## Selecting one of the crystals of space group Cm by its density

Among 9 crystals of space group Cm, I searched for one whose density equals 9.0 g/cm³ to within 0.2 g/cm³, using PBE calculations in CP2K 2026.2, one candidate at a time.

For all candidates, the mean atomic mass is known beforehand. The values are listed below.

| candidate | mean atomic mass (u) |
|---|---|
| Ir3Te5Se | 144 |
| SiSn | 73 |
| Ta3Te5Se | 140 |
| Zn4CdTe2Se2S | 82 |
| Ga2In2AsP3 | 67 |
| Ge2Sb2S5 | 61 |
| AlIn2SbAs2 | 88 |
| TaNb2AsP2 | 84 |
| Al2Ga3InP6 | 47 |

Among crystals of space group Cm, a higher mean atomic mass has mostly gone with a higher density in earlier results, and I chose candidates accordingly.

The density of Zn4CdTe2Se2S, the first candidate, is 5.1 g/cm³.

To raise the result, I turned to Ta3Te5Se, which has a higher mean atomic mass of 140 u. Its result is 9.0 g/cm³.

With this result, the crystal meets the target value 9.0 g/cm³, and no further candidates were needed.